**Identifying a crystal with a given Fermi velocity among crystals that contain thulium**

We sought to identify which of 8 crystals that contain thulium has a Fermi velocity of 1.7 ×10⁵ m/s, to within 0.1 ×10⁵ m/s, by calculating the Fermi velocity of one candidate at a time with r2SCAN in VASP. Values of mean nearest-neighbour distance for each candidate, taken from earlier calculations, are listed below.

<table>
<tr><th>candidate</th><th>structure</th><th>mean nearest-neighbour distance (Å)</th></tr>
<tr><td>TmNiSb</td><td>half-Heusler</td><td>2.7277</td></tr>
<tr><td>TmP</td><td>rock salt</td><td>2.8067</td></tr>
<tr><td>TmAl3</td><td>Cu3Au type</td><td>2.9686</td></tr>
<tr><td>TmAs</td><td>rock salt</td><td>2.8916</td></tr>
<tr><td>TmHg</td><td>CsCl type</td><td>3.1942</td></tr>
<tr><td>TmNiBi</td><td>half-Heusler</td><td>2.7882</td></tr>
<tr><td>TmNiP</td><td>half-Heusler</td><td>2.5471</td></tr>
<tr><td>TmNiAs</td><td>half-Heusler</td><td>2.6067</td></tr>
</table>

In previous work on crystals that contain thulium, crystals with a larger mean nearest-neighbour distance were found for the most part to have a higher Fermi velocity. This observation informed the order in which candidates were examined.

1. For the first candidate, TmP, the calculation gave 1.2 ×10⁵ m/s.
2. Since the value was too low, TmAl3 was calculated next, its mean nearest-neighbour distance of 2.9686 Å being larger. The result was 1.7 ×10⁵ m/s.

This crystal thus satisfies the target of 1.7 ×10⁵ m/s and concludes the search.